Using PBE in VASP, we calculate the volume per atom of 10 crystals that contain silicon one by one until we find a value within 0.70 Å³ of 12.06 Å³.

For each candidate the mean atomic mass is known in advance. The values are as follows.

```json
[
  {"candidate": "ZrSi2", "structure": "P4/mmm", "mean atomic mass (u)": 49},
  {"candidate": "SiN2", "structure": "P6_3/mmc", "mean atomic mass (u)": 19},
  {"candidate": "Ta2SiO3", "structure": "R3m", "mean atomic mass (u)": 73},
  {"candidate": "SiSb2", "structure": "fluorite", "mean atomic mass (u)": 91},
  {"candidate": "Si2N", "structure": "P2", "mean atomic mass (u)": 23},
  {"candidate": "Si3Sn", "structure": "P-4m2", "mean atomic mass (u)": 51},
  {"candidate": "SrAuSi2", "structure": "P4/mmm", "mean atomic mass (u)": 85},
  {"candidate": "Si2Bi2Se", "structure": "P6/mmm", "mean atomic mass (u)": 111},
  {"candidate": "Si2Bi2Te", "structure": "I4/mmm", "mean atomic mass (u)": 120},
  {"candidate": "Zr2CuSi2", "structure": "P4/mmm", "mean atomic mass (u)": 60}
]
```

We rely on a trend seen earlier for crystals that contain silicon: where the mean atomic mass is higher, the volume per atom is mostly larger as well. This helps decide which candidate comes next.

1. Starting with SrAuSi2, we obtain 20.89 Å³.
2. To bring the value down toward the target, we try a lower mean atomic mass. ZrSi2, at 49 u, gives 20.19 Å³.
3. Too high. We move to a crystal with a lower mean atomic mass, namely SiN2 (19 u), which gives 11.66 Å³.

SiN2 meets the target with 11.66 Å³.